Search for the strain along [111] under uniaxial stress that gives NbCo4Mo (F-43m) a target volume per atom

At which strain along [111] under uniaxial stress does NbCo4Mo (F-43m) have a volume per atom of 11.990 Å³? A deviation of up to 0.008 Å³ is accepted. The search uses PBEsol calculations run in VASP 6.6.1. The set of accessible settings is limited to 0, +1, +2 and +3 %.

The first setting is 0 %. It yields 11.877 Å³.

The current value is too low. It is known that stretching a crystal usually gives it more volume. The next setting is chosen on that basis. The run uses +2 %. It gives 11.985 Å³.

With 11.985 Å³, the run at +2 % matches the target of 11.990 Å³. No further runs are needed.